To find the pressure at which the maximum zone-centre phonon frequency without LO shift of Pt3Sn (Cu3Au type) comes to 195.45 cm⁻¹ (within 1.00 cm⁻¹), I ran PET-OMAD-S calculations in UPET. Settings other than 0, 3, 6, 9 and 12 GPa could not be run, so only those values are covered.

At 3 GPa, the first calculation comes out at 177.79 cm⁻¹. Since the value is too low and a single point gives no direction, I tried 6 GPa next, which gives 184.96 cm⁻¹. From a linear estimate through the last two runs, the target should be near 10.4 GPa. The closest available setting, 9 GPa, gives 192.31 cm⁻¹. Continuing in the same direction to 12 GPa gives 199.06 cm⁻¹. In the end no available setting works. The target, 195.45 cm⁻¹, lies between the results of the neighbouring settings 9 GPa and 12 GPa, and both fall outside the tolerance. 9 GPa is closest, at 192.31 cm⁻¹, and a straight-line estimate between the two puts the target near 10.4 GPa.